The longitudinal speed of sound of crystals of space group Pnnm and the search for a target value

The question was which of 12 crystals of space group Pnnm would reach a longitudinal speed of sound of 3.252 km/s, to within 0.200 km/s. To answer it, the longitudinal speed of sound was calculated for one candidate after another with PET-OMAD-S, using UPET.

Earlier calculations had given the mean nearest-neighbour distance for each candidate, as shown in the following table.

```
candidate  mean nearest-neighbour distance (Å)
SrCl2                                     2.87
FeSe2                                     2.33
W2C                                       2.10
OsAs2                                     2.44
OsS2                                      2.32
RuAs2                                     2.44
RuSb2                                     2.62
MgCl2                                     2.48
RuP2                                      2.27
CaF2                                      2.24
CaI2                                      3.09
FeP2                                      2.21
```

The choice was guided by earlier results for crystals of space group Pnnm, in which a larger mean nearest-neighbour distance was mostly found together with a lower longitudinal speed of sound.

For the first candidate, CaF2, the longitudinal speed of sound was 5.998 km/s. Because the result was too high, the search turned to a larger mean nearest-neighbour distance. RuSb2, with a mean nearest-neighbour distance of 2.62 Å, gave 4.827 km/s. Since the result was above the target, I moved to a larger mean nearest-neighbour distance and took SrCl2 (2.87 Å). This gave 3.941 km/s. A linear estimate from the last two results placed the target at a mean nearest-neighbour distance of about 3.06 Å. The nearest candidate left was CaI2 (3.09 Å), which gave 2.573 km/s. After four runs, the search ended without a match. Based on the results so far and the rule that guided the search, the wanted crystal should have had a mean nearest-neighbour distance between 2.87 Å and 3.09 Å, but none of the untried candidates fell in that range. The closest result was that of CaI2, at 2.573 km/s.